Determination of the biaxial strain in the (001) plane at which SrTi2PbO6 (P4/mmm) attains a target density

The aim is to find the biaxial strain in the (001) plane at which the density of SrTi2PbO6 (P4/mmm) equals 6.71 g/cm³ to within 0.02 g/cm³. Calculations were performed with PBE in the unnamed plane-wave code. Within this data set, the setting takes the values -2, -1, 0, +1 and +2 % only.

The initial calculation at 0 % yields 6.55 g/cm³.

It is known that stretching a crystal usually lowers its density. As the value so far is too low, the next run used −2 % and yielded 6.71 g/cm³. This meets the target within the tolerance, so the search terminates.